Task: find the isotropic strain at which C (diamond) has a shortest interatomic distance of 1.569 Å, give or take 0.003 Å. Each run uses PBEsol in the unnamed plane-wave code. Bear in mind that the runs are limited to -2, -1.5, -1, -0.5, 0, +1, +1.5, +2, +2.5 and +3 %.

A first calculation at 0 % gives 1.539 Å. The result so far is too low. Physics gives a guide here: stretching the lattice lengthens the bonds. Following it, we choose +1.5 % and obtain 1.562 Å. A straight line through the last two runs reaches the target at about +1.96 %. The nearest setting available is +2 %. It gives 1.570 Å. The target is met, so the search finishes.